This section looks for the biaxial strain in the (0001) plane that gives Si4GeSnC4 (R3m) a mean nearest-neighbour distance of 1.9730 Å, within 0.0004 Å. All runs use SevenNet-0 in SevenNet 0.13.0. Calculations are available only at -0.8, 0, +0.8 and +1.6 %.

The starting point is 0 %. There the value is 1.9704 Å. A result that is too low calls for a change of setting. The change is chosen because stretching a crystal usually moves its atoms apart. +0.8 % is taken next. It yields 1.9732 Å. The target of 1.9730 Å is reached within the tolerance. The search ends after two runs. Interpolation between the runs puts exactly 1.9730 Å at about +0.743 %.